## Search over pressure for a specified volume per atom of NaAu2 (cubic Laves)

Using PET-MAD-S 1.6 in UPET 0.3.1, runs on NaAu2 (cubic Laves) are made at several values of pressure until the volume per atom comes to 19.38 Å³, within 0.10 Å³. No settings other than 0, 2.5, 5, 7.5 and 10 GPa could be computed in this series.

The initial run at 0 GPa returned 20.29 Å³. The present result is too high, and because pressure lowers the volume per atom, the appropriate side of the range is clear. The next run, at 5 GPa, returned 19.15 Å³. The target is enclosed by the runs at 0 GPa and 5 GPa. A run at 2.5 GPa, which lies between them, gave 19.67 Å³. The target of 19.38 Å³ is bracketed by the results for 2.5 GPa and 5 GPa, which are neighbours among the available settings. Both miss the tolerance, so no setting is accepted. The result for 5 GPa is the closest, at 19.15 Å³. By linear interpolation the target would be reached at about 3.9 GPa.